Target: a formation energy of -0.1453 eV/atom, within 0.0200 eV/atom. The candidates are 9 crystals of space group Ama2. We run PBEsol calculations in VASP, one crystal after another. The mean atomic mass is already known for every candidate. It is listed below.

| candidate | mean atomic mass (u) |
|---|---|
| TaW3 | 183 |
| LiNbAlP3 | 37 |
| MgGa2SiAs4 | 61 |
| CuAgHgGeSe4 | 95 |
| ZnSnAs2 | 83 |
| LiTaAlP3 | 51 |
| LiVAlP3 | 30 |
| GaCuS2 | 49 |
| Li2HgSiSe4 | 70 |

Earlier results for crystals of space group Ama2 show a trend. Those with a higher mean atomic mass mostly have a higher formation energy. We use this to guide the choice. First up is Li2HgSiSe4, with a formation energy of -0.7058 eV/atom. The result is below the target. The next candidate should have a higher mean atomic mass. We take TaW3, whose mean atomic mass is 183 u, and get 0.0515 eV/atom. Since the value is too high, we look for a lower mean atomic mass. CuAgHgGeSe4 has 95 u. It gives -0.1357 eV/atom. This crystal meets the target of -0.1453 eV/atom within the tolerance. We stop here, after three runs.